Which of 12 crystals of four elements has a maximum zone-centre phonon frequency without LO shift of 786.6 cm⁻¹, within 20.0 cm⁻¹? I calculated the maximum zone-centre phonon frequency without LO shift with PBEsol+D3 in SIESTA, one candidate at a time.

Values of the volume per atom from earlier calculations are available for all candidates. They are listed here.

```
candidate,structure,volume per atom (Å³)
CdAu2SnS4,I-42m,23.2
AlGa3Bi2P2,Amm2,25.4
AlTlAsP,R3m,24.7
AlAgSeS,I2_12_12_1,22.0
Ga2In2Se3S,P3m1,25.7
SiBPN4,R3,11.9
Na3CaLuSe4,P-43m,28.6
MgCd3Se2S2,P3m1,25.1
MgGa2GeN4,Pmm2,11.7
GaIn3Sb2As2,P-4m2,29.9
AlGa3Sb2P2,Amm2,24.2
MgGaInSe4,R3m,25.2
```

For crystals of four elements, earlier results indicate that a larger volume per atom mostly goes with a smaller value of maximum zone-centre phonon frequency without LO shift, and I chose the candidates with this in mind.

For the first candidate, Ga2In2Se3S, the maximum zone-centre phonon frequency without LO shift is 302.1 cm⁻¹. Too low, so I looked for a smaller volume per atom and took SiBPN4 (11.9 Å³). The result is 1384.7 cm⁻¹. Since the result is too high, the next candidate has a larger volume per atom. I chose AlGa3Sb2P2 (24.2 Å³), which gives 416.6 cm⁻¹. The result lies below the target, so the next candidate was AlAgSeS, with a smaller volume per atom of 22.0 Å³. Its result is 450.5 cm⁻¹. I made four runs in total and did not find the crystal I was looking for. By the rule behind the search and the values obtained, its volume per atom should lie between 11.9 Å³ and 22.0 Å³. None of the candidates left untried falls in that window. The nearest value came from AlAgSeS, with 450.5 cm⁻¹.